Here we look for a crystal among 11 crystals that contain beryllium with a minimum direct gap of 2.725 eV, within 0.300 eV, calculating the minimum direct gap with LDA in Quantum ESPRESSO candidate by candidate. Each crystal structure had first been relaxed with PBEsol, and these calculations build on that.

For every candidate, the mean atomic mass is known in advance. Here it is:

| candidate | structure | mean atomic mass (u) |
|---|---|---|
| BeSeO4 | I-4 | 25.3 |
| K4BeP2 | R-3m | 32.5 |
| Be5CdSe6 | P3m1 | 52.6 |
| K4BeAs2 | R-3m | 45.0 |
| BeF2 | P3_121 | 15.7 |
| ZnBe3Se4 | R3m | 51.0 |
| CaBe2N2 | P-3m1 | 17.2 |
| BeO | P4_2/mnm | 12.5 |
| ZnBe3Te4 | R3m | 75.4 |
| Be4CdS5 | R3m | 30.9 |
| BeF2 | P6_222 | 15.7 |

Among crystals that contain beryllium, a higher mean atomic mass has mostly gone with a smaller minimum direct gap in earlier results. That is a useful guide for picking the next candidate. A first calculation for BeO yields a minimum direct gap of 7.204 eV. To bring the value down, a crystal with a higher mean atomic mass is needed. K4BeAs2, with a mean atomic mass of 45.0 u, gives 0.823 eV. From a straight line through the last two points, the target corresponds to a mean atomic mass of roughly 35.3 u. Among the remaining crystals, K4BeP2 with 32.5 u comes closest. It gives 1.085 eV. Too low. Moving to a lower mean atomic mass, the next choice is CaBe2N2 (17.2 u), which yields 2.809 eV. The result falls within the tolerance, so this crystal is the answer and no more candidates need checking.